The task: find one of 12 crystals of space group Imma whose volume per atom is 19.17 Å³, within 0.70 Å³. We calculate candidates one by one with PET-MAD-S 1.6 in UPET 0.3.1.

The mean atomic mass needs no new calculation. The table shows it for each candidate.

| candidate | mean atomic mass (u) |
|---|---|
| SrSnSe2 | 91.1 |
| TeSe | 103.3 |
| Hf2TaNbC4 | 84.9 |
| InTl | 159.6 |
| Sn | 118.7 |
| AlCu | 45.3 |
| Mg2TiO4 | 22.9 |
| Ba2Ta2O7 | 68.1 |
| SrCaF4 | 33.9 |
| ZnCdSnO4 | 51.5 |
| PtMoS4 | 69.9 |
| MgHgTe2 | 120.0 |

Among crystals of space group Imma, a higher mean atomic mass mostly goes with a larger volume per atom, as earlier results show. This guides our next pick.

First we calculate AlCu. We get 13.29 Å³.

Below the target. Next comes PtMoS4, with a higher mean atomic mass of 69.9 u. It gives 19.53 Å³.

This is within the tolerance of the target, and the search stops after two runs.